**The strain along [11-20] under uniaxial stress required for a target mean nearest-neighbour distance of SiC (P3m1)**

The task is to find the strain along [11-20] under uniaxial stress at which SiC (P3m1) has a mean nearest-neighbour distance of 1.8783 Å, within 0.0020 Å, using PBEsol in the unnamed code. Calculations are available only at the following settings: -3, -1.5, 0, +1.5 and +3 %.

The search begins at 0 %, with a result of 1.8851 Å.

Because stretching a crystal usually moves its atoms apart and the value so far is too high, -3 % is the setting to try next. It gives 1.8628 Å.

A linear estimate from the last two runs points to about -0.9 %. The closest setting available is -1.5 %, which gives 1.8737 Å.

The search ends without a setting that meets the target. The settings -1.5 % and 0 % are adjacent, and their results enclose 1.8783 Å, yet both lie outside the tolerance. Of the two, -1.5 % comes closest with 1.8737 Å. Interpolating linearly gives about -0.9 %.